Which of 10 crystals of space group P-6m2 has an effective hole mass of 2.1 mₑ, within 0.1 mₑ? We calculate the effective hole mass one candidate at a time with GLLB-SC in GPAW. All calculations start from structures relaxed with rev-vdW-DF2.

For each candidate, the band gap from earlier calculations is as follows.

```
candidate,band gap (eV)
W3MoTe8,1.09
WMoTe4,1.10
Ga2PCl,1.98
BAs,0.98
WMoSe4,1.42
WMoS4,1.40
WMoTe2Se2,0.96
W2Te3Se,0.44
SnPb3Br8,4.03
Cd3SnBr8,2.69
```

Earlier results for crystals of space group P-6m2 show that those with a larger band gap mostly have a larger effective hole mass, which helps choose where to look next.

The first candidate is WMoSe4, and its effective hole mass comes out as 1.0 mₑ. That is too low, so a crystal with a larger band gap is next: Cd3SnBr8, whose band gap is 2.69 eV. It gives 1.9 mₑ. Below the target. SnPb3Br8 has a larger band gap, 4.03 eV, and gives 2.1 mₑ. That fits the target of 2.1 mₑ, so this crystal is the answer.